## Screening of crystals of space group Cm for a chosen effective hole mass

The aim is to identify, among 10 crystals of space group Cm, one with an effective hole mass of 1.2 mₑ (within 0.1 mₑ), calculating candidates one after another with PBEsol in VASP 6.6.1. For every crystal, the structure entering these calculations had first been relaxed with PBE. Listed below is the minimum direct gap for each candidate, as known from earlier calculations.

```
candidate	minimum direct gap (eV)
Sc3Zn2GaO8	2.549
Tl3AsSe2S	0.868
Zn2GaIn3O8	0.711
Al4SbAsP2	0.838
YAlGa4N6	2.059
Li4SiGeS6	2.393
Al2Ga3InN6	1.613
NaZr2HO5	3.201
Si2SnC3	1.244
ZrTi5N4O6	1.638
```

In earlier results for crystals of space group Cm, a larger minimum direct gap usually came with a larger effective hole mass. Candidates were selected with this in mind.

The first candidate is Al2Ga3InN6, with a calculated effective hole mass of 0.6 mₑ. Since the value is below the target, the next choice is Sc3Zn2GaO8, whose minimum direct gap is larger at 2.549 eV. The result is 1.2 mₑ. Hence this crystal is the one being looked for, and no further candidates need to be examined.